This section finds the pressure that gives CF4 (C2/c) a band gap of 9.80 eV, within 0.02 eV. All runs used vdW-DF-cx as implemented in VASP. Structural relaxation had been done with HSE06+D3 before these calculations. Only 0, 0.5, 1 and 1.5 GPa are available as settings for the runs.

We started at 0 GPa. This gives 9.62 eV. The result of the first run was too low. That run used a setting at the end of the range, so only one side was left to search. With 0.5 GPa, the value was 9.80 eV. The search stops here, since the result matches 9.80 eV within the tolerance.